# A worked example: setting the in-plane stress of PbSe (rock salt) through the biaxial strain in the (001) plane

Our question concerns PbSe (rock salt): for which biaxial strain in the (001) plane is its in-plane stress equal to -1.248 GPa, within a tolerance of 0.200 GPa? We answer it by calculation, using UPET with PET-MAD-S 1.6. It should be kept in mind that runs are possible at -2, -1, +1 and +2 % and at no other settings.

A first calculation is made at -2 %. The result is -2.792 GPa. Our result is too low, and we use what is known to decide the next step. As more stretching needs more tensile stress, the appropriate setting is +1 %. With it we obtain 1.168 GPa. A linear estimate from the last two runs places the target near -0.8 %. The closest setting we can use is -1 %, and there the result is -1.290 GPa. This lies within the tolerance, and we stop the search at this point.